Which of 14 crystals that contain aluminium has a volume per atom of 25.15 Å³, within 0.60 Å³? I worked through them one at a time with rev-vdW-DF2 calculations in Quantum ESPRESSO.

The mean atomic mass is already known for every candidate, as listed below.

| candidate | mean atomic mass (u) |
|---|---|
| Al2Ge2O5 (P-3m1) | 31.0 |
| AlH2N (P3m1) | 10.8 |
| Al3B3As2N4 (P3m1) | 26.6 |
| AlS (R-3m) | 29.5 |
| AlB3N4 (C2/m) | 14.4 |
| Al2In2AsN3 (P3m1) | 50.1 |
| AlCl3 (R-3) | 33.3 |
| NaAl2As2 (R-3m) | 45.4 |
| AlSe (R3m) | 53.0 |
| AlPd3Pb2Br2 (Imm2) | 115.1 |
| Al3B3P2N4 (P3m1) | 19.3 |
| AlBP2 (C2/m) | 24.9 |
| AlB3AsN3 (Imm2) | 22.0 |
| Al2SeS (P-6m2) | 41.2 |

Among crystals that contain aluminium, a higher mean atomic mass has mostly gone with a larger volume per atom in earlier results. I relied on that when picking candidates.

For Al3B3P2N4, my first candidate, the volume per atom is 13.41 Å³.

To bring the value up, AlSe is chosen for its higher mean atomic mass (53.0 u). Result: 25.02 Å³.

This crystal is the one I was searching for.